### Searching crystals that contain yttrium for a target minimum direct gap

The task is to find, among 9 crystals that contain yttrium, one with a minimum direct gap of 3.8 eV, to within 0.1 eV. Each candidate needs its own SCAN calculation in VASP. The table below lists the formation energy of each candidate, taken from earlier calculations.

```
candidate  structure  formation energy (eV/atom)
YScN2         P4/mmm                      -2.045
KYSn2O6         Amm2                      -2.363
YAl3In4N8         Cm                      -0.811
YIn5N6          P31m                      -0.376
YAlO3           P3m1                      -3.363
YScGa2N4         I-4                      -1.121
YAlO3            R32                      -3.480
Y2AlGaN4         I-4                      -1.352
YInN2           R-3m                      -0.984
```

Among crystals that contain yttrium, those with a higher formation energy mostly have a smaller minimum direct gap in earlier results, and this guides our choice.

1. You start with YInN2, which gives 2.3 eV.
2. Too low, so you choose YScN2, whose formation energy is lower at -2.045 eV/atom. The calculation gives 0.4 eV.
3. The rule of thumb fails for YScN2, whose result lies further from the target. Other factors besides the formation energy matter, and the search continues. Since the value falls short of the target, YAlO3 (R32) comes next, with a lower formation energy of -3.480 eV/atom. It gives 4.9 eV.
4. Joining the last two results by a straight line, you expect the target at a formation energy of about -3.129 eV/atom. You pick YAlO3 (P3m1), at -3.363 eV/atom, and get 3.8 eV.

The value is close enough to 3.8 eV, so this crystal is the answer.